The target is an extinction coefficient at 193 nm of 2.832 for MgP4 (P2_1/c), within 0.020. The corresponding share of P replaced by As is located by a sequence of PBEsol calculations in VASP. Only the settings 0, 12.5, 50, 75 and 100 % are accessible to the calculations.

A first calculation at 75 % gives 2.542.
As the result is too low and its dependence on the setting is not yet known, a second run follows at 12.5 %, which yields 2.786.
A linear estimate from the last two runs gives about 1 %. Since 0 % is the nearest available setting, it is used next, yielding 2.835.
With this result inside the tolerance, the search ends.